### Candidate search for a specified minimum direct gap among crystals of three elements

This search looked for a crystal among 11 crystals of three elements whose minimum direct gap was 1.28 eV to within 0.20 eV. Each candidate was calculated separately with PBEsol in SIESTA. These calculations started from structures that had already been relaxed with HSE06.

For each candidate, the mean atomic mass was known beforehand:

```
candidate,mean atomic mass (u)
Sr2MgSb2 (Cmc2_1),89
MgSiO3 (Cmcm),20
Hf3Si3N8 (C2),52
LaTaO4 (Cmc2_1),64
Li3TaO4 (I-43m),33
Li3BiO4 (I-43m),37
AgInTe2 (I-42d),119
CaNiO2 (Cmcm),33
Ba3SnO4 (Amm2),74
Pb5Te3Se2 (R-3m),158
ScNbO4 (I4_1/a),34
```

Candidates were picked using a trend seen in earlier results for crystals of three elements, where those with a higher mean atomic mass mostly showed a smaller minimum direct gap. LaTaO4 was calculated first and gave 3.52 eV. The value was too high. The search moved to a higher mean atomic mass with AgInTe2 (119 u), which gave 0.16 eV. The last two results, joined by a straight line, suggested a mean atomic mass of about 101 u. The next run was therefore for Sr2MgSb2, at 89 u, and gave 1.17 eV. Its result lay close enough to the target of 1.28 eV, so this was the crystal that was looked for.